For KLaSn2O6 (P4/mmm), which pressure gives a change in volume per atom of -4.658 %, within 0.200 %? I find out by running PBE calculations in VASP 6.6.1. I can only run the calculations at 2.5, 5, 7.5 and 10 GPa, so the answer must be picked from these settings.

I begin with 2.5 GPa, which yields -1.685 %. Because the first setting was already the last one available in its direction, a value that is too high leaves me with one side to search. I pick 7.5 GPa and obtain -4.618 %. That is within the tolerance, which ends the search.